**Searching crystals of space group P4mm that contain silicon for a desired maximum zone-centre phonon frequency without LO shift**

Among 11 crystals of space group P4mm that contain silicon, we look for one with a maximum zone-centre phonon frequency without LO shift of 373.5 cm⁻¹, within 3.0 cm⁻¹, calculating the maximum zone-centre phonon frequency without LO shift with PET-OMat-S in UPET for one candidate at a time.

Each candidate's volume per atom is already available from earlier calculations, and we list these values here.

```
candidate    volume per atom (Å³)
CoNi2WSi8                   13.75
LaCeCo2Si2                  19.37
CoNi2RuSi8                  13.64
PtRuSiGe                    14.83
VWSi3Ge                     13.73
Na2Al2SiAs                  21.90
Pd3PtSi4                    14.58
Zr2V2SiGe                   16.72
RuMoSi3Ge                   13.92
Ni2Pd2SiGe                  13.33
CoPd3Si2Ge2                 14.47
```

We are guided by earlier results for crystals of space group P4mm that contain silicon, in which a larger volume per atom mostly came with a lower maximum zone-centre phonon frequency without LO shift.

1. The first candidate is Ni2Pd2SiGe, with a maximum zone-centre phonon frequency without LO shift of 401.2 cm⁻¹.
2. The value lies above the target, so we move to PtRuSiGe, whose larger volume per atom of 14.83 Å³ should help. It gives 312.1 cm⁻¹.
3. From a linear estimate based on the last two results, the target corresponds to a volume per atom near 13.80 Å³. The closest remaining candidate is CoNi2WSi8 (13.75 Å³), which yields 398.4 cm⁻¹.
4. Drawing a straight line through the last two points, we expect the target at a volume per atom of roughly 14.06 Å³. RuMoSi3Ge, at 13.92 Å³, is the nearest of those remaining and gives 371.5 cm⁻¹.

This is close enough to 373.5 cm⁻¹ to satisfy the tolerance, and we take this crystal as the result.